The aim is to find, among 12 crystals of three elements, one with a density of 4.566 g/cm³, give or take 0.400 g/cm³. Candidates are calculated one by one with PET-OMat-S in UPET. Here is the mean atomic mass of every candidate, which is known beforehand.

```
candidate         mean atomic mass (u)
CaCd2Sb2 (P-3m1)                101.68
B5P4N (Cm)                       19.20
Al4RhIr3 (Im-3m)                 98.44
Ni2CuW (Heusler)                 91.19
TaCo2Ni (Pmm2)                   89.38
CsMg4P3 (P4/mmm)                 40.38
V2CdO6 (C2/m)                    34.48
VMn2Sn (Heusler)                 69.88
Ga3AsP2 (Cm)                     57.67
CrCdS2 (R3m)                     57.13
HfWC2 (P-6m2)                    96.59
Ta3SiGe5 (C2)                   103.79
```

Earlier results for crystals of three elements show that those with a higher mean atomic mass mostly have a higher density, which helps guide the choice.

Candidate one is TaCo2Ni, and it gives 11.880 g/cm³.

Above target. Next is V2CdO6, chosen for its lower mean atomic mass (34.48 u), and it gives 4.596 g/cm³.

This crystal meets the target, so the search is done.